Finding the pressure that gives SiC2N4 (Pn-3m) a chosen lattice parameter a

We seek the pressure at which SiC2N4 (Pn-3m) has a lattice parameter a of 6.59 Å, to within 0.01 Å, and determine it with PBEsol calculations in VASP. For this question the available settings are 0, 1, 2, 3 and 4 GPa, and the answer must be drawn from among them.

Starting at 1 GPa, we find 6.65 Å. The value so far is too high. Since pressure usually shortens the lattice parameters, the next setting lies on the side that corrects this, and it is 3 GPa. It gives 6.61 Å.

A straight line through the last two points meets the target at about 4.0 GPa. The nearest available setting, 4 GPa, yields 6.59 Å. That is within the tolerance, and the search stops here.